# Finding the share of Se replaced by S that gives WMoSe4 (single layer) a wanted lattice parameter a

At which share of Se replaced by S does the lattice parameter a of WMoSe4 (single layer) reach 3.216 Å, within 0.007 Å? To answer this, calculations with r2SCAN in GPAW are run at several settings. For this question we are restricted to runs at 0, 25, 50, 75 and 100 %.

We begin at 25 %, where the calculation yields 3.285 Å. The value so far lies above the target. Since one run cannot show the direction to go, we try 50 % next and obtain 3.249 Å. The linear estimate based on the two most recent runs is about 73 %. Since 75 % is the nearest setting available, we calculate there and find 3.218 Å. With this result inside the tolerance, the search stops, having taken three runs in total.